### Finding the biaxial strain in the (0001) plane that gives MgZn5O6 (P3m1) a chosen volume per atom

For MgZn5O6 (P3m1), the question is which biaxial strain in the (0001) plane gives a volume per atom of 12.148 Å³ within 0.020 Å³. It is answered with PBE calculations, run in SIESTA. Only the settings -1, 0, +1 and +2 % are available for runs.

The result of the first run, at 0 %, is 12.271 Å³. It is known that stretching a crystal usually gives it more volume. As the value obtained so far is too high, the search moves to -1 %, and the result there is 12.145 Å³. This meets the target of 12.148 Å³ within the tolerance, and no further runs are needed. Interpolated between the runs, the setting that gives exactly 12.148 Å³ is close to -0.98 %.